Using CP2K 2026.2 with PBE+D3(BJ), runs for Si3GeO8 (C2) at different values of biaxial strain in the (001) plane are made until the minimum direct gap comes within 0.008 eV of 4.373 eV. The geometries used here come from an earlier relaxation with PBE. Of all possible settings, only 0, +1.5, +3 and +4.5 % can be used in a run.

First run at +3 %: 4.315 eV.
The value lies below the target. Since one run cannot tell which direction helps, a second is made at +4.5 %, with 4.260 eV.
From the last two runs, a linear estimate gives roughly +1.4 %. The closest setting that can be run is +1.5 %, and it yields 4.369 eV.
This meets the tolerance. Search finished.